A screen of crystals that contain sulfur for a chosen elastic constant C11

The task was to find a crystal with an elastic constant C11 of 48.3 GPa, within 8.0 GPa, among 10 crystals that contain sulfur. Calculations used SevenNet-0 in SevenNet, one crystal after another.

Earlier work had computed the mean nearest-neighbour distance for all candidates. The values follow.

```
candidate          mean nearest-neighbour distance (Å)
Li2TaNbS6 (R3)                                    2.35
Ba2MgS3 (P-6)                                     2.62
Cd6Te3SeS2 (P31m)                                 2.67
KVS2 (R3m)                                        2.62
CaSnSO2 (P4/mmm)                                  2.30
Na2TaNbS6 (R3)                                    2.39
Cd5HgSe2S4 (P3m1)                                 2.59
Mg3Se2S (I-4m2)                                   2.54
CdCu3S4 (P3m1)                                    2.29
HfGeSO2 (P4/mmm)                                  2.30
```

The choice followed earlier results for crystals that contain sulfur. In these, the elastic constant C11 was mostly lower where the mean nearest-neighbour distance was larger. First came KVS2. Its elastic constant C11 was 73.3 GPa. Above the target. A crystal with a larger mean nearest-neighbour distance was needed. We took Cd6Te3SeS2 (2.67 Å), which gave 49.3 GPa. The crystal matched the target. We stopped here.